The volume per atom of BaZr2PbO6 (Pmm2) as a function of biaxial strain in the (001) plane

In this example, runs with MACE-MPA-0 in MACE 0.3.16 are made at different settings of biaxial strain in the (001) plane until the volume per atom of BaZr2PbO6 (Pmm2) lies within 0.01 Å³ of 15.20 Å³. Only the settings -3, -2, -1 and 0 % can be computed.

At 0 %, the starting point, the result is 15.35 Å³. The current value is too high, and stretching a crystal usually gives it more volume. Accordingly, -2 % is chosen next. It gives 15.10 Å³.

A linear estimate gives about -1.2 %. The next run uses the nearest available setting, -1 %, and yields 15.20 Å³. This meets the target of 15.20 Å³ within the tolerance. The search is complete.